Which biaxial strain in the (0001) plane gives ScZnInO4 (R3m) a mean nearest-neighbour distance of 2.0364 Å, to a tolerance of 0.0005 Å? Runs with PBEsol in VASP 6.6.1 settle the question. The available runs are limited to the settings 0, +0.5, +1 and +1.5 %.

The search begins at 0 %, which gives 2.0292 Å. The value so far is too low. Since stretching a crystal usually moves its atoms apart, the next setting is +1 %, which gives 2.0366 Å.

This falls within the tolerance of the target, so the search ends. By interpolation between runs, the setting for exactly 2.0364 Å is roughly +0.973 %.